One candidate at a time, the minimum direct gap of 14 crystals that contain niobium is calculated with GLLB-SC in GPAW 26.7.0 until one lies within 0.10 eV of 5.34 eV. All calculations start from structures previously relaxed with PBE. For every candidate, the known mean atomic mass is given in the following table.

| candidate | structure | mean atomic mass (u) |
|---|---|---|
| Nb2O5 | C2/c | 37.97 |
| Y2TaNbO8 | C222 | 48.30 |
| NbN | I4_1md | 53.46 |
| NaNbO3 | R-3 | 32.78 |
| LiNbO3 | R-3c | 29.57 |
| TaNbO5 | Immm | 50.55 |
| Na3TaNb2O9 | P-3m1 | 38.65 |
| Li2NbSbO6 | R-3 | 32.45 |
| NbAlO4 | Imm2 | 30.65 |
| TaNbO5 | I4mm | 50.55 |
| ScNbGe2O6 | Amm2 | 37.91 |
| ScNbN2O | Cmmm | 36.38 |
| LiNbO3 | C2/m | 29.57 |
| LiNbO3 | R3c | 29.57 |

In earlier results for crystals that contain niobium, the minimum direct gap is mostly smaller where the mean atomic mass is higher. This is used to choose the next candidate.

For NbAlO4, the first candidate, the minimum direct gap comes out as 6.33 eV. Since the result is above the target, the next candidate has a higher mean atomic mass. The choice is ScNbGe2O6 (37.91 u), which gives 4.84 eV. A straight line through the last two results puts the target at a mean atomic mass of about 35.47 u. Of those left, ScNbN2O comes nearest (36.38 u), and it gives 2.97 eV. This does not follow the rule of thumb: ScNbN2O lies further from the target than before, so more than the mean atomic mass is involved. The search continues. With the result too low, Li2NbSbO6 is chosen for its lower mean atomic mass of 32.45 u. It yields 5.35 eV. Its value matches the target of 5.34 eV within the tolerance, so the search ends here.